Calculations with PBEsol, performed in SIESTA 5.4.2 for one candidate at a time, are used to find which of 13 crystals that contain sulfur has an effective electron mass of 0.663 mₑ to within 0.020 mₑ. Structural relaxation was carried out beforehand with a different method, r2SCAN. The band gap of each candidate is known from earlier calculations and is listed below.

\begin{tabular}{lrr}
\hline
candidate & structure & band gap (eV) \\
\hline
Cs4Au6S5 & P31m & 2.32 \\
Mg2GaAgSe2S2 & Pmn2\_1 & 1.90 \\
Ga2CdS4 & spinel & 1.42 \\
ZnCd4Se2S3 & R3m & 0.63 \\
MgCd5S6 & P31m & 1.54 \\
ZnCd2S3 & Imm2 & 1.36 \\
Al2HgS4 & I-4 & 2.23 \\
Zn3Cd3Te4SeS & P1 & 0.36 \\
Mg5Te4S & I-4m2 & 2.24 \\
MgPbSeS & P-6m2 & 0.78 \\
Pb2SeS & P3m1 & 1.21 \\
Mg2GaAgS4 & Pmn2\_1 & 2.31 \\
Zn5TeSeS3 & Imm2 & 1.20 \\
\hline
\end{tabular}

Earlier results for crystals that contain sulfur show that those with a larger band gap mostly have a larger effective electron mass. This guides the choice of candidates.

The first candidate is Mg2GaAgSe2S2, with a calculated effective electron mass of 0.170 mₑ. This is too low, so a crystal with a larger band gap is taken next. The choice is Cs4Au6S5, with a band gap of 2.32 eV, and it gives 0.663 mₑ. Accordingly, this is the crystal sought, and the search is concluded.